Goal: find the biaxial strain in the (10-10) plane at which the volume per atom of CdTe (wurtzite) equals 34.88 Å³ to within 0.07 Å³. Method: Stillinger-Weber calculations in LAMMPS 22 Jul 2025. Runs can be done at 0, +1, +2 and +3 %, and at no other setting.

The first run, at 0 %, gives 34.43 Å³. At this point the result is too low. It is known that stretching a crystal usually gives it more volume. Applying this, the next setting is +1 %, and the run gives 34.88 Å³. This is within the tolerance, so the search ends.